Which of 13 crystals that contain silicon has a mean nearest-neighbour distance of 2.58 Å, within 0.03 Å? We calculate the mean nearest-neighbour distance with PBE in VASP 6.6.1, one candidate at a time. Known in advance: the mean atomic mass of each candidate. Here it is:

```
candidate            mean atomic mass (u)
Mg2SiO4 (I4/mmm)                     20.1
SiH2S (P4/mmm)                       15.5
NiRuSi2 (P2_1)                       54.0
Si5Ge3 (R3m)                         44.8
Hf2CoPd3Si4 (C222)                   84.8
SiGe5N8 (R-3m)                       35.9
Si7Ge (Cmm2)                         33.7
ZnFe6Si (P2/m)                       53.6
CoNi7Si4 (P-3m1)                     48.5
LaOs2Si2 (I4/mmm)                   115.1
BaZrAl4Si4 (P2/m)                    44.9
NaLiSi4N6 (Cm)                       18.9
CaZrRh6Si4 (P6/mmm)                  71.8
```

Among crystals that contain silicon, earlier results link mean atomic mass and mean nearest-neighbour distance: those with a higher mean atomic mass mostly have a larger mean nearest-neighbour distance. This helps us pick.

For CoNi7Si4, the first candidate, the mean nearest-neighbour distance is 2.33 Å. Since the result is too low, we choose a crystal with a higher mean atomic mass. This is Hf2CoPd3Si4, at 84.8 u. Its result is 2.45 Å. Too low. We move to a higher mean atomic mass and pick LaOs2Si2, whose mean atomic mass is 115.1 u. This gives 2.59 Å. This is the crystal we wanted. It took three runs.